For CSO (R3m), we are looking for the pressure that gives a band gap of 4.734 eV within 0.030 eV. Each run is a TM calculation in VASP. For the geometry, we relied on structures relaxed earlier with HSE06+D3. Only 0, 0.5, 1 and 2 GPa are open to us as settings for the runs.

First up is the run at 0.5 GPa, which gives 4.883 eV. Too high so far. To see which way the value moves, we ran a second point at 2 GPa and got 4.632 eV. The linear estimate from the two most recent runs is about 1.39 GPa, so we went to the nearest available setting, 1 GPa. That gives 4.789 eV. This search finds no suitable setting. The results for 1 GPa and 2 GPa, which are neighbours, enclose 4.734 eV without either falling inside the tolerance. 1 GPa gets closest, with 4.789 eV, and a linear interpolation suggests about 1.35 GPa would be needed.